### Which of the crystals of three elements has the wanted effective hole mass: work so far

Using r2SCAN in GPAW, we calculate the effective hole mass of 13 crystals of three elements one at a time until we find one at 1.8 mₑ, within 0.1 mₑ.

Below are the values of band gap for all candidates, as obtained in earlier calculations.

\begin{tabular}{lrr}
\hline
candidate & structure & band gap (eV) \\
\hline
YSc5N6 & P4/mmm & 0.318 \\
SiSn3O8 & C2/m & 2.153 \\
Al5GaN6 & P31m & 4.402 \\
Al4As3P & Pmm2 & 1.675 \\
Al2CdTe4 & I-4 & 2.205 \\
SiGeO4 & P-42\_1m & 3.874 \\
Mg4TeSe3 & P-43m & 2.712 \\
GaB3P4 & P-43m & 0.600 \\
NaAgSe & P4/nmm & 0.729 \\
CsPbI3 & cubic perovskite & 1.676 \\
Al2BN3 & P6\_3mc & 4.991 \\
In5AsP4 & Cm & 0.812 \\
CsBaBr3 & Pnma & 5.021 \\
\hline
\end{tabular}

For crystals of three elements, previous results suggest that the band gap and the effective hole mass tend to rise together: a larger band gap mostly means a larger effective hole mass. The search makes use of this.

The search begins with SiSn3O8, with an effective hole mass of 1.5 mₑ.

The target lies higher, so we went to a crystal with a larger band gap: Mg4TeSe3, at 2.712 eV, which gives 0.5 mₑ.

The result for Mg4TeSe3 moved away from the target, against the rule of thumb, so the band gap is not all that counts. Since the value is too low, we picked CsBaBr3, which has a larger band gap of 5.021 eV. The result is 1.8 mₑ.

This is within the tolerance, so this crystal is the one sought.